The lattice parameter c of BaClF (P4/nmm) should come to 7.34 Å, within 0.01 Å. I searched for the pressure that does this, using PET-OMat-S in UPET. We can only run it at 0, 0.5, 1 and 2 GPa.

I started at 2 GPa. That gave 7.26 Å.

So far the value is too low. Since pressure usually shortens the lattice parameters, the next setting should be 1 GPa. It gives 7.31 Å.

A straight line through the last two runs reaches the target at about 0.40 GPa. The nearest available setting is 0.5 GPa. It gave 7.34 Å.

This lies within the tolerance of the target. The search took three runs.